**Density across crystals of three elements: search for a target value**

The goal is a density of 5.705 g/cm³, with a tolerance of 0.300 g/cm³. We go through 9 crystals of three elements one at a time and calculate the density with PBE in Quantum ESPRESSO 7.5.

The table below lists the known mean atomic mass for every candidate.

```
candidate  structure  mean atomic mass (u)
YAuSn         P6_3mc                   135
K2MnF4        I4/mmm                    30
NiAuSn2        P-6m2                   123
NbCo2Ni       P4/mmm                    67
CsPbF3          Amm2                    79
Li6ZnO4     P4_2/nmc                    16
Si4GeC3        P-43m                    28
K5Ca2Bi3      I4/mmm                    90
La4SbAs3       Pm-3m                   113
```

The choice follows a trend in earlier results for crystals of three elements: where the mean atomic mass is higher, the density is mostly higher as well. A calculation on Li6ZnO4 opens the search and returns 2.813 g/cm³. This is too low, so the next candidate has a higher mean atomic mass: CsPbF3, at 79 u. It gives 5.688 g/cm³. That identifies the crystal in question, which ends the search after two runs.